## Screening of crystals of space group I-42d by minimum optical phonon frequency

A minimum optical phonon frequency of 132.4 cm⁻¹, within 10.0 cm⁻¹, is the target of this search among 16 crystals of space group I-42d. For each candidate, the minimum optical phonon frequency is obtained from a separate PBEsol calculation in Quantum ESPRESSO 7.5. For each candidate, the mean nearest-neighbour distance obtained in earlier calculations is shown below.

| candidate | mean nearest-neighbour distance (Å) |
|---|---|
| SiO2 | 1.62 |
| AgBO2 | 1.72 |
| CuPN2 | 1.76 |
| KGaSe2 | 2.62 |
| B2CS | 1.72 |
| BeSiN2 | 1.75 |
| LiGaTe2 | 2.65 |
| LiAlTe2 | 2.65 |
| BSi2Sb | 2.18 |
| NaPN2 | 1.84 |
| ZnGeN2 | 1.91 |
| Cd2GeO4 | 1.90 |
| AlGaBi2 | 2.74 |
| Mg2TeSe | 2.63 |
| SiSe2 | 2.29 |
| Mg2GeO4 | 1.83 |

For crystals of space group I-42d, it is known from earlier results that a larger mean nearest-neighbour distance is mostly accompanied by a lower minimum optical phonon frequency. This trend is used to select the next candidate.

As the first candidate, AgBO2 is calculated, and its minimum optical phonon frequency comes out as 106.3 cm⁻¹. A smaller mean nearest-neighbour distance is sought in the next candidate because the last result lies below the target. This leads to SiO2, with 1.62 Å, which gives 132.6 cm⁻¹. The search ends here, since this crystal reaches the target of 132.4 cm⁻¹ within the tolerance after two runs.